# Looking through crystals that contain fluorine for a crystal with a given band gap

Using GPAW 26.7.0 with HSE06@PBE, we go through 8 crystals that contain fluorine, one at a time, to find a band gap of 4.9 eV within 0.2 eV. Structural relaxation was done in a separate step with PBE, ahead of these calculations.

The table below gives the known mean atomic mass of each candidate.

\begin{tabular}{lrr}
\hline
candidate & structure & mean atomic mass (u) \\
\hline
NaAuF4 & I4/mcm & 49 \\
CaIF & P6\_3/mmc & 62 \\
CsKF2 & P4/mmm & 53 \\
Cs2PdI2F4 & C2/m & 78 \\
CsTlF3 & Fm-3m & 79 \\
CdSnF4 & R-3m & 51 \\
BaSnF6 & R-3 & 46 \\
KTl2MoF6 & Fm-3m & 66 \\
\hline
\end{tabular}

Earlier results for crystals that contain fluorine show that those with a higher mean atomic mass mostly have a smaller band gap. We use this to guide the choice.

The search begins with Cs2PdI2F4, which gives 1.3 eV.

That is too low, so the next candidate should have a lower mean atomic mass: CaIF, with 62 u. It gives 4.8 eV.

This is close enough, so the search ends with this crystal after two runs.